### Ge2SnTe3 (Cm): adjusting share of Te replaced by Se to obtain a required density

The aim is to find the share of Te replaced by Se at which Ge2SnTe3 (Cm) attains a density of 6.144 g/cm³ (tolerance 0.030 g/cm³). Calculations with PBEsol in the unnamed plane-wave code are used to answer this. Results can be obtained at 0, 33.3, 50, 83.3 and 100 %. Intermediate or additional settings are not available.

At 83.3 %, the initial calculation yields 5.996 g/cm³. The first value lies below the target. To determine which way to proceed, a second calculation is made at 50 %, giving 6.124 g/cm³. With this result inside the tolerance, the search stops.